Locating a crystal with a specified substitution energy among cadmium-doped crystals

The aim is to find, among 11 cadmium-doped crystals, one with a substitution energy of 1.97 eV within 0.09 eV. Candidates are calculated one by one using r2SCAN+D3(BJ) in VASP.

Each candidate's distance to the site's neighbours has already been calculated. The values are summarised in the table below.

```
candidate	crystal structure	defect	mean distance to neighbours (Å)
InSiTe3	P-31m	Cd-doped, cell of 30 atoms	3.03
PtSe2	CdI2 type	Cd-doped, cell of 27 atoms	2.73
SbBr3	R-3	Cd-doped, cell of 32 atoms	2.78
Bi2BrClO2	P4mm	Cd-doped, cell of 24 atoms	2.38
GaIn2SeS3	P3m1	Cd-doped, cell of 28 atoms	2.70
GaBP2	R3m	Cd-doped, cell of 28 atoms	2.40
InSe	R3m	Cd-doped, cell of 28 atoms	2.69
Al4Se3S	P3m1	Cd-doped, cell of 32 atoms	2.61
BiSbTe2S	R3m	Cd-doped, cell of 35 atoms	2.91
In2TeSe	P6_3mc	Cd-doped, cell of 32 atoms	2.71
Sb2Te3	R-3m	Cd-doped, cell of 35 atoms	3.06
```

Earlier results for cadmium-doped crystals show that those with a larger distance to the site's neighbours mostly have a lower substitution energy, and this guides the choice of the next candidate.

The search starts with Cd-doped GaIn2SeS3. Its substitution energy comes out at -0.92 eV. As the value falls short of the target, a crystal with a smaller distance to the site's neighbours is chosen next. This is Cd-doped Bi2BrClO2, at 2.38 Å, and the result is 1.94 eV. The value is close enough to 1.97 eV, so this is the crystal required.